The mean nearest-neighbour distance of crystals that contain zirconium: locating a target value

The question to be answered is which of 10 crystals that contain zirconium has a mean nearest-neighbour distance of 2.196 Å, within 0.020 Å. The mean nearest-neighbour distance is calculated for one candidate at a time with PBEsol in Quantum ESPRESSO 7.5. Below, each candidate is listed together with its known mean atomic mass.

```
candidate              mean atomic mass (u)
ZrNiSn (half-Heusler)                    90
Zr4Ni7Ge6 (Im-3m)                        71
ZrTiGe2 (P-6m2)                          71
ZrCo5IrGe6 (Cmm2)                        78
LaZrNO2 (I2_12_12_1)                     55
Ba3Zr2O7 (I4/mmm)                        59
Sr2ZrNbO6 (Pmm2)                         46
BaSr2CaZr4O12 (Imm2)                     45
ZrHfRu2N4 (P2/m)                         66
ZrTi2NbSi4 (Pmmm)                        49
```

Among crystals that contain zirconium, a higher mean atomic mass has mostly been found to go with a larger mean nearest-neighbour distance. The choice of candidates is guided accordingly. ZrTiGe2 is calculated first. The result is 2.751 Å. As the result is too high, BaSr2CaZr4O12 is taken next, its mean atomic mass of 45 u being lower. The calculation gives 2.141 Å. A straight line through the last two results puts the target at a mean atomic mass of about 47 u. Of the remaining candidates, Sr2ZrNbO6 comes nearest (46 u), and it gives 2.191 Å. This crystal meets the target within the tolerance, and no further candidates are examined after three runs.